### Films that contain oxygen: screening for a target minimum direct gap

Among 12 films that contain oxygen, we look for a minimum direct gap of 0.491 eV within 0.100 eV, running LDA calculations in SIESTA for one candidate at a time.

The following table collects the mean nearest-neighbour distance of the candidates from earlier calculations.

| candidate | crystal structure | film | mean nearest-neighbour distance (Å) |
|---|---|---|---|
| SrW2O6(010) | C2/m | 13.2 Å | 1.93 |
| MgZnO2(110) | P4/mmm | 8.5 Å | 2.09 |
| HfTiO4(100) | I-4m2 | 5.8 Å | 1.88 |
| TiO2(100) | Pbcn | 4.6 Å | 1.78 |
| Cd2SnO4(010) | Pbam | 10.0 Å | 2.10 |
| ZrO2(010) | – | 8 Å, Zr at the surface | 2.01 |
| Hf3Si2O10(001) | – | 8 Å, Si at the surface | 1.82 |
| ZnO(100) | P4_2/mnm | 8.3 Å | 1.87 |
| CaSO4(001) | Cmcm | 14.0 Å | 1.62 |
| ZrHf3O8(010) | Cmmm | 6.9 Å | 1.97 |
| SrZrO2(11-20) | R3m | 5.5 Å | 2.07 |
| K2PdO2(010) | Immm | 5.3 Å | 2.17 |

For films that contain oxygen, earlier results show that the minimum direct gap mostly falls as the mean nearest-neighbour distance rises, with a larger mean nearest-neighbour distance giving a smaller minimum direct gap. This steers the search. Our first calculation, for Hf3Si2O10(001), yields a minimum direct gap of 3.235 eV. The result is too high, so we move to a crystal with a larger mean nearest-neighbour distance: SrZrO2(11-20), with 2.07 Å. It gives 0.243 eV. Too low. We therefore turn to ZrO2(010), whose mean nearest-neighbour distance is smaller at 2.01 Å, and obtain 2.418 eV. This report ends the search with no match. The results and the search rule narrow the mean nearest-neighbour distance of the wanted crystal to a range from 2.01 Å to 2.07 Å. The candidates we have not yet tried all lie outside that range. Of the results we have, SrZrO2(11-20)'s 0.243 eV comes closest.